## Search for the pressure that gives CrSb (NiAs type) a target maximum atomic spin moment

At which pressure does CrSb (NiAs type) have a maximum atomic spin moment of 3.09 μB? A deviation of up to 0.01 μB is accepted. The search uses PBE calculations run in CP2K 2026.2. The crystal structures had been relaxed with LDA before these calculations. No runs can be made at settings other than 0, 2.5, 5, 7.5 and 10 GPa.

The first run is made at 0 GPa. It gives 3.16 μB.

Run 1 used the outermost setting. The value was above the target. Settings past this end do not exist. The search therefore continues inward with 5 GPa. This run gives 3.02 μB.

By a straight line through the last two points, the target lies near 2.5 GPa. 2.5 GPa is the nearest setting available. It yields 3.08 μB.

At 2.5 GPa the value is 3.08 μB. This is close enough to 3.09 μB. In total, three runs were made.